# Finding the thickness of a hydrogen-capped film with (111) faces at which Si (diamond) reaches a target band gap

To find the thickness of a hydrogen-capped film with (111) faces at which the band gap of Si (diamond) is 1.007 eV, within 0.010 eV, I ran a series of calculations with PBEsol in Quantum ESPRESSO 7.5. I should add that I can only run the calculations at 9.4, 12.6, 15.7 and 18.8 Å and at nothing in between.

At 15.7 Å, the first calculation came out at 0.776 eV. It was too low, and without a second point I had no idea which way to go, so I ran 12.6 Å as well, giving 0.865 eV. The change was in the right direction, only too small, so I moved further to 9.4 Å. That gave 1.006 eV. This run, at 9.4 Å, gave 1.006 eV, which is close enough to 1.007 eV, and so three runs were enough.